Search among 10 crystals that contain scandium for a minimum direct gap of 1.26 eV, tolerance 0.07 eV. Method: PBEsol in the unnamed plane-wave code, one candidate per run.

Earlier runs already give the mean nearest-neighbour distance for all candidates. See the table.

| candidate | mean nearest-neighbour distance (Å) |
|---|---|
| Sc2GaIn2N5 (R-3m) | 2.24 |
| Sr2ScBiO6 (C2/c) | 2.18 |
| ScNbO4 (I4_1/a) | 1.93 |
| ScBN2 (P3m1) | 1.74 |
| ScHfTaO6 (P4_2nm) | 2.01 |
| ScGa2InO6 (Imm2) | 1.98 |
| YSc2In2N5 (Imm2) | 2.27 |
| ScNbO4 (P-4m2) | 2.00 |
| ScAlO3 (Pnma) | 1.85 |
| ScAlSb2O6 (R3m) | 1.96 |

Guide for the choice: among crystals that contain scandium, a larger mean nearest-neighbour distance has mostly come with a smaller minimum direct gap in earlier results.

1. First candidate: Sc2GaIn2N5. Its minimum direct gap is 1.75 eV.
2. Too high. Next is a crystal with a larger mean nearest-neighbour distance: YSc2In2N5, at 2.27 Å. It gives 1.23 eV.

This crystal fits the target 1.26 eV. The search ends here, after two runs.